Here the pressure is varied until the lattice parameter c of Al4NiRhMo2 (R-3m) comes to 20.7723 Å, allowing 0.0200 Å either way. Each run is a PBE calculation in VASP 6.6.1. Only the following settings can be run: 0, 4, 8 and 12 GPa.

The first run, at 0 GPa, gives 20.9101 Å. The value so far is too high. Since pressure usually shortens the lattice parameters, the next setting to try is 8 GPa, which gives 20.6317 Å.

From a straight line through the two most recent results, the target should be at about 4.0 GPa. The run at 4 GPa, as close as possible to that, gives 20.7640 Å. That is within tolerance of the target, so the search stops here.